Setting biaxial strain in the (001) plane to reach a given density in CoNiPd2Si4 (Pm)

Target: density of CoNiPd2Si4 (Pm) at 6.98 g/cm³ ± 0.01 g/cm³. Variable: biaxial strain in the (001) plane. Method MACE-MPA-0, program MACE. Runs are available only at -3, -2, -1 and 0 %.

First run at 0 % gives 6.90 g/cm³. Because stretching a crystal usually lowers its density, a value that is too low calls for a step toward −2 %. Run at −2 %: 7.07 g/cm³. From a linear fit to the last two runs, target near −0.9 %. Closest setting −1 % gives 6.99 g/cm³. This is within the tolerance around the target of 6.98 g/cm³, so the search ends here after three runs.